# Change in volume per atom of ZrTiS4 (P-4m2) as a function of pressure

Calculations with r2SCAN in the unnamed code are used to find the pressure at which ZrTiS4 (P-4m2) has a change in volume per atom of -11.86 %, within 0.40 %. The available settings are limited to 4, 8, 12 and 16 GPa.

At 12 GPa, a value of -9.79 % is obtained in the first run. A second run at 16 GPa is needed, because the first value is too high and one run gives no direction. It yields -12.12 %. This lies within the tolerance of the target, and the search is stopped here.